### Searching among crystals that contain tantalum for a given mean nearest-neighbour distance

Among 10 crystals that contain tantalum, we look for one whose mean nearest-neighbour distance is 2.2057 Å, to within 0.0200 Å. Each candidate is calculated in turn with r2SCAN+SOC, using the unnamed plane-wave code.

For every candidate the mean atomic mass is already known, and the table below lists it.

| candidate | mean atomic mass (u) |
|---|---|
| Ti2TaPd3Ge3 (Amm2) | 90 |
| TaN (NiAs type) | 97 |
| Ta3MoSi2 (Fmm2) | 116 |
| Zr2TaGe2 (P4/mbm) | 102 |
| TaIr3 (Cu3Au type) | 189 |
| HfTa2C3 (I4/mmm) | 96 |
| TaMo7 (P4/mmm) | 107 |
| TaVN2 (P-6) | 65 |
| Ti2TaWN2 (P4mm) | 81 |
| TiTa3C4 (Pmmm) | 80 |

Within crystals that contain tantalum, earlier results show a higher mean atomic mass mostly paired with a larger mean nearest-neighbour distance, and this is what guides the choice here.

Starting with TaMo7, we find a mean nearest-neighbour distance of 2.7377 Å. Too high. Following the rule of thumb, we choose TiTa3C4, whose mean atomic mass of 80 u is lower, and find 2.2036 Å. At 2.2036 Å, TiTa3C4 meets the target of 2.2057 Å, so the search is complete.